### Tuning the volume per atom of AlGaO3 (Cm) by changing the biaxial strain in the (001) plane

We searched for the biaxial strain in the (001) plane at which AlGaO3 (Cm) had a volume per atom of 10.02 Å³, allowing a deviation of 0.02 Å³. All runs used PBE in VASP 6.6.1. We could only run calculations at -3, -2, -1 and 0 %, so we limited the search to these settings.

We began with a run at 0 %, which gave 10.32 Å³. We were too high at this stage. Since stretching a crystal usually gives it more volume, we moved to -1 %, on the side that should correct this. That run gave 10.17 Å³. We drew a straight line through the last two results. It crossed the target at about -2.0 %, so we ran the nearest available setting, -2 %, and got 10.03 Å³. The value lay within the tolerance, and the search was complete after three runs.